The question for this entry: at which biaxial strain in its plane does the maximum zone-centre phonon frequency without LO shift of FeSe (single layer) reach 329 cm⁻¹, within 2 cm⁻¹? We answer it with PET-OMat-S calculations in UPET. Only -1.5, 0, +1.5 and +3 % are available as settings for a run.

The first run, at 0 %, gives 314 cm⁻¹. Too low, but one point says nothing about the direction. A second run at +1.5 % gives 302 cm⁻¹. A linear estimate from the last two runs points to about -1.9 %. We run at the closest available setting, -1.5 %, and get 330 cm⁻¹. That meets the target of 329 cm⁻¹ within the tolerance, so no further runs are needed.